Task: find the thickness of a film with (10-10) faces at which the ionisation energy of GaAs (wurtzite) reaches 5.29 eV, within 0.02 eV. Each run calculates the ionisation energy with PBEsol in VASP 6.6.1. Calculations can be run at 3.5, 6.9, 10.4 and 13.9 Å and at no other settings.

Starting at 6.9 Å, the result is 4.98 eV. This is too low, and one run does not show which way to go, so a second run is made at 3.5 Å. It gives 5.30 eV. This meets the target 5.29 eV within the tolerance. The search ends here, after two runs.